The goal is a maximum zone-centre phonon frequency without LO shift of 464 cm⁻¹ for Al5GaAs3P3 (P3m1), within 1 cm⁻¹. We vary the biaxial strain in the (0001) plane and calculate with PBEsol in the unnamed code. Calculations are available only at -2, -1, 0, +1 and +2 %.

A first run at 0 % yields 454 cm⁻¹.

Too low so far. With one run, the way is unclear. We test -2 %, which gives 464 cm⁻¹.

The result lies within the tolerance. The search ends after two runs.